Tuning the elastic constant C11 of CaO (rock salt) by varying the pressure

To find the pressure at which CaO (rock salt) has an elastic constant C11 of 261.01 GPa (within 8.00 GPa), I ran LDA calculations in VASP 6.6.1. Calculations can only be done at 0, 4, 8, 12 and 16 GPa.

The first run is at 12 GPa and gives 380.40 GPa.

Too high, and one result says nothing about the direction. The next run, at 8 GPa, gives 342.43 GPa.

Linearly, the last two runs point to about -0.6 GPa. The nearest setting is 0 GPa, and the calculation there gives 264.06 GPa.

The value is acceptably close to 261.01 GPa, so no further runs are needed.

For reference, this is the full list of runs, in the sequence they were carried out:

```
pressure (GPa)  C11 (GPa)
12                 380.40
8                  342.43
0                  264.06
```